### Band gap of SrBiO3 (P2_1/c) as a function of biaxial strain in the (001) plane, and where it meets the target

The task was to find, by calculation with PBEsol in CP2K 2026.2, the biaxial strain in the (001) plane at which SrBiO3 (P2_1/c) has a band gap of 0.45 eV within 0.01 eV. These values were computed on structures that had already been relaxed with r2SCAN. Keep in mind that we can run it at 0, +1.5, +3 and +4.5 %, and at no other setting.

At 0 %, the first calculation gave 0.55 eV.

Next comes +3 %, with a result of 0.45 eV. The reason for this choice is that the first run, at an end of the available settings, gave a value that was too high, which leaves only one side open.

This result is close enough to 0.45 eV, so no further runs are needed. The search took two runs in total.